**Identifying a crystal with the target elastic constant C33 among crystals that contain barium**

Which of 12 crystals that contain barium has an elastic constant C33 of 35.9 GPa within 7.0 GPa? The elastic constant C33 is calculated with PBE in VASP 6.6.1, one candidate at a time. The table lists the mean nearest-neighbour distance of each candidate from previous calculations.

| candidate | structure | mean nearest-neighbour distance (Å) |
|---|---|---|
| BaYbPBr | R3m | 3.0382 |
| Ba2PbO4 | I4/mmm | 2.3054 |
| BaCeO2F2 | R3m | 2.3558 |
| BaSrF4 | R-3m | 2.5741 |
| BaCa2AsP | P4mm | 2.8769 |
| Ba2Te3 | I4_1md | 3.1964 |
| Ba2HfO4 | I4/mmm | 2.2706 |
| CsBa2AsCl2 | P-6m2 | 3.3821 |
| Ba2SrTi3O9 | P3m1 | 2.0560 |
| BaZnNF | P4/nmm | 2.3904 |
| BaCu2Se2 | I4/mmm | 2.7010 |
| Ba2TaInO6 | P4/mmm | 2.2042 |

Since earlier results for crystals that contain barium show that a larger mean nearest-neighbour distance mostly goes with a lower elastic constant C33, the choice follows this trend.

The search begins with Ba2SrTi3O9, with an elastic constant C33 of 202.9 GPa. This is too high, so a crystal with a larger mean nearest-neighbour distance follows: BaYbPBr (3.0382 Å), which gives 47.9 GPa. A linear estimate from the last two results places the target at a mean nearest-neighbour distance of about 3.1142 Å. The closest remaining candidate is Ba2Te3, at 3.1964 Å, which gives 51.0 GPa. Against the rule of thumb, Ba2Te3 moved the result away from the target. The mean nearest-neighbour distance is evidently not the only factor, and the search goes on. A larger mean nearest-neighbour distance should lower the result, so CsBa2AsCl2 (3.3821 Å) is calculated next, giving 40.1 GPa. The search therefore ends here, with this crystal as the one sought.